### A target band gap among crystals of space group P2 that contain oxygen

We want a crystal among 8 crystals of space group P2 that contain oxygen whose band gap is 2.8 eV to within 0.1 eV. Each candidate is calculated separately with rSCAN in VASP.

The table lists the volume per atom of each candidate, taken from earlier calculations.

```
candidate	volume per atom (Å³)
LuScTa2O8	12.080
MgZnMo2O8	10.813
MgZnTe2O8	10.990
GeSn3O8	11.129
LaScTa2O8	12.796
YScTa2O8	12.184
MgZnW2O8	10.887
ScTa2AlO8	10.842
```

In earlier results on crystals of space group P2 that contain oxygen, the band gap was mostly larger for those with a larger volume per atom. This trend guides the choice.

We begin with LaScTa2O8. Its band gap comes out as 4.4 eV.

The value is too high. Moving to a smaller volume per atom, we take LuScTa2O8, whose volume per atom is 12.080 Å³, and obtain 4.6 eV.

The result for LuScTa2O8 moved away from the target, against the rule of thumb, so the volume per atom is not all that counts. The search continues. Since the value exceeds the target, we pick MgZnMo2O8, with a smaller volume per atom of 10.813 Å³. Its result is 2.7 eV.

With this result, the crystal fits the target of 2.8 eV, and no further candidates are needed. The search took three runs.